### Finding a crystal with a chosen effective hole mass among crystals that contain tellurium

One at a time, candidates from 12 crystals that contain tellurium are calculated with PBEsol in VASP, until one shows an effective hole mass of 0.147 mₑ within 0.010 mₑ.

The following values of band gap come from earlier calculations on the candidates.

| candidate | structure | band gap (eV) |
|---|---|---|
| Cd5Te4Se | Imm2 | 0.49 |
| Al2Te3 | I4_1md | 1.56 |
| MgZnCd2TeSe3 | P1 | 1.02 |
| Mg2ZnCdTe4 | Pm | 1.23 |
| Mg3CdTeS3 | P3m1 | 0.89 |
| Mg2Zn3CdTe2Se4 | Cm | 0.73 |
| AlInHgTe2S2 | C2 | 0.73 |
| ZnCdTeSe | P-4m2 | 0.58 |
| Mg3HgTe2S2 | P3m1 | 0.50 |
| Pb3TeSe2 | P-6m2 | 0.72 |
| Sr2Li2TeC | Pmn2_1 | 0.60 |
| Cu3TeS3Cl | R3m | 0.75 |

For crystals that contain tellurium, earlier results suggest that the effective hole mass is mostly larger where the band gap is larger. The choice of candidates follows this trend.

First, Mg2Zn3CdTe2Se4 is calculated. Its effective hole mass is 0.294 mₑ. Too high, so Cd5Te4Se is tried next, with a smaller band gap of 0.49 eV. Its result is 0.138 mₑ. With this result the target is met, and the search among the crystals is complete.